At which biaxial strain in the (100) plane does the strain normal to the plane of CdSn2Pb3S6 (Cmmm) reach -0.415 %, within 0.050 %? This is answered with MACE-MPA-0 calculations in MACE. The accessible settings are limited to -1.5, -0.75, +0.75 and +1.5 %, and no intermediate values can be run.

The search starts at -0.75 %, which gives 0.288 %. Because a crystal that is stretched in a plane usually gets thinner across it, a value that is too high indicates which side to search next. The choice is +0.75 %, giving -0.266 %. The last two runs, joined by a straight line, put the target near +1.15 %. +1.5 % is the closest available setting and gives -0.515 %. No setting meets the tolerance. The target of -0.415 % lies between the results for +0.75 % and +1.5 %, which are neighbouring settings, but neither result is close enough. The closest is +1.5 %, with -0.515 %. A straight line between the two results reaches the target at about +1.20 %.

Below, each run described above appears in the sequence in which it was performed.

| strain (%) | normal strain (%) |
|---|---|
| -0.75 | 0.288 |
| 0.75 | -0.266 |
| 1.5 | -0.515 |